Li2TaNbO6 (R3): reaching a set strain normal to the plane by adjusting biaxial strain in the (0001) plane

My target is a strain normal to the plane of 0.6 % for Li2TaNbO6 (R3), with a tolerance of 0.1 %. I vary the biaxial strain in the (0001) plane and calculate each setting with MACE-MPA-0 in MACE 0.3.16. I have set up calculations at -1.5, -0.75, +0.75 and +1.5 % only. Settings between these values are not possible.

At +0.75 % I get -0.4 %. The value so far was too low. Since a crystal that is stretched in a plane usually gets thinner across it, I moved to -0.75 %, on the side this points to, and obtained 0.4 %. The result is still short of the target, so I went further, to -1.5 %. The result there is 0.9 %. I end this search without a setting that fits. The results for the neighbouring settings -1.5 % and -0.75 % lie on either side of 0.6 %, yet both fall outside the tolerance. I report -0.75 % as the closest, with 0.4 %, and note that a straight line between the two results would reach the target at about -1.05 %.